# Screening crystals that contain tin by volume per atom

We have 9 crystals that contain tin. We want one with a volume per atom of 10.25 Å³, give or take 0.50 Å³. Each candidate is calculated in turn with PET-MAD-S 1.6 in UPET. We already know the mean atomic mass of every candidate. It is listed below:

<table>
<tr><th>candidate</th><th>structure</th><th>mean atomic mass (u)</th></tr>
<tr><td>Ge2SnPbAs2P2</td><td>Cm</td><td>85.4</td></tr>
<tr><td>KSn3P3</td><td>Pnma</td><td>69.7</td></tr>
<tr><td>CuAgSn</td><td>I4/mmm</td><td>96.7</td></tr>
<tr><td>HgSn2Te2Se</td><td>P-3m1</td><td>128.7</td></tr>
<tr><td>Si6Ge9Sn</td><td>P3m1</td><td>58.8</td></tr>
<tr><td>Ti2WSnS8</td><td>C2/m</td><td>54.6</td></tr>
<tr><td>Ge2SnTe2Se</td><td>P-3m1</td><td>99.7</td></tr>
<tr><td>Ge3Sn3P2N6</td><td>P-6</td><td>51.4</td></tr>
<tr><td>SiGeSn2O8</td><td>P2/m</td><td>38.8</td></tr>
</table>

For crystals that contain tin, mean atomic mass and volume per atom tend to rise together. A higher mean atomic mass mostly means a larger volume per atom. This trend steers the search. Starting with Ti2WSnS8, we obtain 20.49 Å³. We are above the target. We pick a crystal with a lower mean atomic mass. That is SiGeSn2O8, with 38.8 u, and it gives 10.28 Å³. The target was 10.25 Å³. This crystal meets it, so the search stops here.